# The strain along [1-100] under uniaxial stress at which Si7Ge5 (P3m1) reaches a target density

The density of Si7Ge5 (P3m1) is to be brought to 3.614 g/cm³, within 0.004 g/cm³, by adjusting the strain along [1-100] under uniaxial stress. Each setting is calculated with PBEsol using GPAW. Calculations are available only at the following settings: -2, -1, 0, +1 and +2 %.

The first run, at 0 %, gives 3.654 g/cm³. The next run uses +1 % and gives 3.631 g/cm³. This choice follows from the value so far being too high, since stretching a crystal usually lowers its density.

Drawing a straight line through the last two results gives about +1.7 % for the target. The run is made at +2 %, the nearest available setting, and yields 3.614 g/cm³. This value is acceptable, being within the tolerance, and the search concludes with three runs in all.